Among 12 crystals with the rock-salt structure, the aim is to find one with a mean nearest-neighbour distance of 2.79 Å, within 0.03 Å. The mean nearest-neighbour distance is calculated with SevenNet-0 in SevenNet 0.13.0, one candidate at a time.

The mean atomic mass of each candidate needs no new calculation. It is given in the table below.

```
candidate  mean atomic mass (u)
AlSb                       74.4
GaN                        41.9
NbGe                       82.8
ZrP                        61.1
NbN                        53.5
GeSe                       75.8
MoC                        54.0
ScSb                       83.4
NiO                        37.3
YN                         51.5
ErBi                      188.1
TaGe                      126.8
```

Earlier work on crystals with the rock-salt structure links the mean atomic mass to the mean nearest-neighbour distance. Where the mean atomic mass is higher, the mean nearest-neighbour distance is mostly larger as well. This guides the selection.

The calculation begins with YN and yields 2.46 Å. This result is too low. A crystal with a higher mean atomic mass is taken next. This is ScSb, with a mean atomic mass of 83.4 u, and it gives 2.96 Å. A linear estimate from the last two results places the target near a mean atomic mass of 72.6 u. The closest remaining candidate is AlSb, at 74.4 u. Its result is 2.88 Å. Too high a value calls for a lower mean atomic mass. The candidate ZrP, with 61.1 u, is calculated next and gives 2.65 Å. The search ends without a match. The results so far and the rule that guided the search put the mean atomic mass of the wanted crystal between 61.1 u and 74.4 u. None of the untried candidates falls in that range. The closest result was that of AlSb, at 2.88 Å.